# Volume per atom of Si3PbC (C2/m) as a function of pressure

The pressure is varied until the calculated volume per atom of Si3PbC (C2/m) comes within 0.090 Å³ of 17.358 Å³. All runs use rev-vdW-DF2 in VASP 6.6.1. The setting can take only the values 0, 2, 4 and 8 GPa, and no others are available for calculation.

At 0 GPa, the first run yields 18.503 Å³. At this stage the result was too high. It is known that pressure lowers the volume per atom. Accordingly, the search moved to 2 GPa, where the calculated value was 17.860 Å³.

A straight line through the last two runs reaches the target at about 3.6 GPa. The nearest available setting, 4 GPa, gives 17.372 Å³. This result lies within the tolerance, and the search ended.